The density of crystals of three elements: a search for a target value

Out of 13 crystals of three elements, we look for a crystal whose density comes to 7.988 g/cm³, allowing 0.300 g/cm³. Its density is computed candidate by candidate with PBEsol in Quantum ESPRESSO 7.5.

For each candidate, the mean atomic mass is known in advance, as shown in the following table.

| candidate | mean atomic mass (u) |
|---|---|
| AgAuPb8 (C222) | 196 |
| TaSbS5 (I4mm) | 66 |
| TaNbC (P3m1) | 95 |
| RbCuO (I4/mmm) | 55 |
| Al3BP4 (P-43m) | 27 |
| ZnBeS2 (P-4m2) | 35 |
| Pb2IN (R-3m) | 139 |
| Sr2PbO4 (Pbam) | 64 |
| TaAlCu (Cmmm) | 90 |
| Y2SO2 (P-3m1) | 48 |
| NiIr2Si6 (Immm) | 68 |
| BaAg2Pb (R-3m) | 140 |
| In4NiAg (I422) | 104 |

Among crystals of three elements, a higher mean atomic mass has mostly gone together with a higher density in earlier results, and the search uses this to decide which candidate to try.

For the first candidate, Sr2PbO4, the density is found to be 6.852 g/cm³. That result is too low, so a crystal with a higher mean atomic mass comes next: TaAlCu, whose mean atomic mass is 90 u. It gives 10.262 g/cm³. Drawing a straight line through the two latest results, we expect the target near a mean atomic mass of 73 u. The closest remaining candidate is NiIr2Si6 (68 u), which yields 7.801 g/cm³. This is within the tolerance around the target of 7.988 g/cm³, so the crystal sought has been found.